**Screening crystals of four elements for a specified band gap**

The aim here is to identify, among 12 crystals of four elements, a crystal whose band gap equals 1.51 eV within 0.20 eV. Candidates are calculated one after another with GLLB-SC in GPAW. The crystal structures had been relaxed beforehand with r2SCAN. The following table lists the candidates together with their known mean atomic mass.

| candidate | structure | mean atomic mass (u) |
|---|---|---|
| YSc2InO6 | R3 | 39 |
| Zn4CdTe4Se | R3m | 96 |
| Cs2CdPbBr6 | P4/mmm | 106 |
| Sc2GaInSe6 | R3 | 75 |
| Ba3AsPO8 | R3m | 50 |
| Ba4Sn3PbS8 | P1 | 86 |
| Mg2ZnCdSe4 | C2/m | 68 |
| MgCdHgTe3 | Imm2 | 120 |
| RbIn2AgBr8 | P-1 | 89 |
| HgPb3Se2S2 | Cm | 131 |
| Y2TaNbO8 | P2 | 48 |
| KAs4ClO6 | P6/mmm | 39 |

For crystals of four elements, earlier results suggest that a higher mean atomic mass usually accompanies a smaller band gap, and the candidates are chosen with this in mind. The first calculation, for Sc2GaInSe6, gives a band gap of 1.79 eV. Since the value exceeds the target, the next candidate should have a higher mean atomic mass. The choice falls on Ba4Sn3PbS8 (86 u), which gives 2.92 eV. Contrary to the rule of thumb, the calculation for Ba4Sn3PbS8 moves the result away from the target, so factors other than the mean atomic mass must play a part. The search continues. To lower the result, the search moves to a higher mean atomic mass, selecting Cs2CdPbBr6 (106 u). The value obtained is 1.42 eV. This crystal is therefore the one sought, and the search ends.